### Finding the strain along [001] under uniaxial stress for a target minimum direct gap in CuSbS2 (Pnma)

This search concerns CuSbS2 (Pnma) and its minimum direct gap. The target is 0.97 eV, with a tolerance of 0.01 eV. The setting to vary is the strain along [001] under uniaxial stress, and the runs use PBEsol in VASP 6.6.1. Runs can be carried out at -1, -0.5, 0, +0.5 and +1 % and at no other settings.

At 0 %, the first run gives 0.94 eV. This is too low. With one run, the right direction is unknown. The second run uses -1 %. Its result is 0.89 eV.

Drawing a straight line through the last two results gives about +0.60 % for the target. The nearest setting available is +0.5 %. It yields 0.96 eV. This value is close enough to 0.97 eV. The search ends after three runs.